Strain along [001] under uniaxial stress as a control on the band gap of Mg2AsP7 (P1)

This section traces a search for the strain along [001] under uniaxial stress at which the band gap of Mg2AsP7 (P1) equals 0.229 eV, within 0.004 eV, based on PBEsol calculations performed in VASP. No settings other than -3, -2, -1 and 0 % were considered in the runs.

A first calculation at 0 % gives a value of 0.254 eV. A value that is too high at the very end of the range leaves only one direction open. The search accordingly moves to -1 %, where the result is 0.227 eV. The value falls within the tolerance, and the search stops here, having used two runs. Between the calculated points, exactly 0.229 eV corresponds to roughly -0.93 %.